At which biaxial strain in the (001) plane does the strain normal to the plane of Ti2NbCo8Cu (Pmm2) equal 2.09 %, within 0.20 %? The question is answered by PBEsol calculations in VASP 6.6.1. The setting can take only the values -2, -1, +1 and +2 %, and no others are available for calculation.

At +2 %, the first run yields -1.86 %.

At this stage the result was too low. It is known that a crystal that is stretched in a plane usually gets thinner across it. Accordingly, the search moved to +1 %, where the calculated value was -0.95 %.

A linear estimate from the last two runs places the target near -2.3 %. The closest available setting is -2 %, which gives 2.03 %.

This satisfies the tolerance. In total the search comprised three runs.